Target: a Fermi velocity of 2.87 ×10⁵ m/s ± 0.01 ×10⁵ m/s for TiH (P4_2/mmc). Parameter varied: pressure. Method: MS2, VASP 6.6.1. No relaxation was performed at this stage. The structures had already been relaxed with LDA. The available settings are limited to 0, 2.5, 5, 7.5 and 10 GPa, and each run uses one of these.

At 0 GPa the first result is 2.82 ×10⁵ m/s. Since the result at the extreme setting was already too low, the search continues on the one remaining side with 5 GPa, which gives 2.87 ×10⁵ m/s. This is within the tolerance, and the search ends.